Searching among crystals that contain oxygen for a crystal with a chosen band gap

Among 10 crystals that contain oxygen, one with a band gap of 2.4 eV within 0.2 eV is sought. The calculations use TPSS in VASP 6.6.1, one candidate at a time. The table gives the known mean atomic mass of every candidate.

| candidate | mean atomic mass (u) |
|---|---|
| MgCO3 (R-3c) | 16.9 |
| TiO (C2/m) | 31.9 |
| SnPbO3 (P4mm) | 74.8 |
| MgTiO3 (R3c) | 24.0 |
| ScAl3O6 (Cm) | 22.2 |
| MgSO4 (I-4) | 20.1 |
| SrZrO3 (cubic perovskite) | 45.4 |
| KLaSn2O6 (P4/mmm) | 51.1 |
| BaSrZr2O6 (P4/mmm) | 50.3 |
| Si2GeSnO8 (Imm2) | 31.3 |

For crystals that contain oxygen, earlier results indicate that band gap mostly falls where mean atomic mass is higher. The search uses this to pick candidates.

For the first candidate, MgCO3, the band gap comes out at 5.2 eV. Too high. Next is BaSrZr2O6, whose mean atomic mass of 50.3 u is higher, with a result of 3.4 eV. Joining the last two results by a straight line gives a mean atomic mass of about 68.9 u. SnPbO3, with 74.8 u, is nearest among those left and yields 1.4 eV. Since the result is too low, KLaSn2O6 is chosen next for its lower mean atomic mass of 51.1 u, and it gives 1.5 eV. With four runs completed, the search comes to an end without finding the wanted crystal. Both the results and the rule behind the search point to a mean atomic mass between 50.3 u and 51.1 u. Among the candidates not yet computed, none has a value in that interval. The best result remains KLaSn2O6's, with 1.5 eV.